At what share of Ti replaced by V does the volume per atom of TiB2 (P6/mmm) come to 7.664 Å³, within 0.040 Å³? This is settled by calculations with UPET using PET-OMAD-S. Calculations are available only at 0, 33.3, 66.7 and 100 %, so the answer has to be drawn from these settings.

A calculation at 0 % provides the starting value of 8.374 Å³. A value that is too high at the very end of the range leaves only the settings on one side to be tried, and the search accordingly moved to 33.3 %, where the result was 8.123 Å³. Drawing a straight line through the last two points suggests roughly 94 %, so the run is made at the nearest setting, 100 %, which yields 7.662 Å³. This value is within the tolerance of the target, so no further runs were needed, and the search was complete after three runs.

For reference, the table below lists every run discussed so far, arranged in the sequence in which it was performed.

| share replaced (%) | volume per atom (Å³) |
|---|---|
| 0 | 8.374 |
| 33.3 | 8.123 |
| 100 | 7.662 |